At what biaxial strain in the (0001) plane does the elastic constant C11 of InBSbP (R3m) come to 154.2 GPa, within 2.0 GPa? This is answered by calculations with PBEsol, carried out in Quantum ESPRESSO. Within this data set, results can only be looked up at -1.5, 0, +1.5 and +3 %.

A first run is made at +1.5 %. It gives 129.1 GPa. The value is below the target, and a single run does not show the direction to take. A second run at -1.5 % gives 155.2 GPa. This meets the target of 154.2 GPa within the tolerance. The search took two runs in total. By interpolation between the runs, the setting that gives exactly 154.2 GPa is about -1.39 %.